# Hunting through crystals that contain palladium for a target volume per atom

The task: find among 11 crystals that contain palladium one whose volume per atom is 14.53 Å³, within 0.30 Å³. I worked through the candidates one at a time with PBE+U in VASP. Each candidate's mean atomic mass was available before the search:

```
candidate     structure  mean atomic mass (u)
NaCrPdF6         P4_2nm                    33
Ba2Mn3Pd7O14       C2/m                    54
V2AgPdF11           P-1                    35
EuPdRhGe2        P4/nmm                   101
Eu2Pd7P4         Pmn2_1                    90
CoAg2PdF7          Imma                    47
KPd2As2          P4/mmm                    80
GdTbCd8Pd2         Cmmm                   119
EuDy3Pd4Ge4        Pmmn                   113
Eu4Pd5P5           Cmcm                    92
LaPd2As2         P4/mmm                   100
```

In earlier results for crystals that contain palladium, a higher mean atomic mass is mostly paired with a larger volume per atom. I used that pattern to decide which candidate to try.

The first candidate is NaCrPdF6, and its volume per atom comes out as 13.55 Å³.

Falling short of the target, I turned to a crystal with a higher mean atomic mass, CoAg2PdF7 at 47 u. It gives 14.44 Å³.

That meets the target of 14.53 Å³, so this crystal is the one.